Here, 12 point defects in crystals that contain nitrogen are candidates. One of them should have a defect formation energy of 6.895 eV, within 0.300 eV. The candidates are calculated one by one with MACE-MPA-0, using MACE 0.3.16. Values of outward shift of the neighbours from earlier calculations are available for all candidates. They are shown here.

| candidate | crystal structure | defect | mean outward shift of neighbours (Å) |
|---|---|---|---|
| GaIn3N4 | P3m1 | N vacancy (site 2 of 4), cell of 31 atoms | -0.122 |
| ScAl2In3N6 | P3m1 | N vacancy (site 2 of 6), cell of 35 atoms | -0.094 |
| Hf3CN2 | P2_1/m | C vacancy, cell of 23 atoms | 0.050 |
| Ta2W2CN3 | Cmm2 | W-on-Ta antisite, cell of 32 atoms | -0.028 |
| Zn2SiGeN4 | Pc | Si-on-Ge antisite, cell of 32 atoms | -0.098 |
| Ta2NbN3 | P-6 | Ta-on-Nb antisite, cell of 36 atoms | -0.021 |
| ZrHfTi2N4 | I-4m2 | Ti vacancy (site 2 of 2), cell of 31 atoms | 0.097 |
| Al2Ga2InN5 | Cm | Ga vacancy (site 2 of 2), cell of 29 atoms | 0.231 |
| Sc2GaInN4 | P3m1 | Ga-on-In antisite, cell of 32 atoms | -0.165 |
| Zr2Hf3N5 | Immm | Hf vacancy (site 1 of 2), cell of 29 atoms | 0.096 |
| AlIn2N3 | P3m1 | In vacancy (site 3 of 4), cell of 35 atoms | 0.054 |
| Ga2AsN | P3m1 | N vacancy (site 2 of 2), cell of 31 atoms | 0.014 |

Earlier results are available for point defects in crystals that contain nitrogen. They show that those with a larger outward shift of the neighbours mostly have a higher defect formation energy, and the candidates are chosen accordingly.

The first choice is the Si-on-Ge antisite in Zn2SiGeN4, with a result of -2.280 eV. This is too low. So a crystal with a larger outward shift of the neighbours is taken next: the Ga vacancy in Al2Ga2InN5, with 0.231 Å. It gives 7.003 eV. With this crystal, the search is complete after two runs.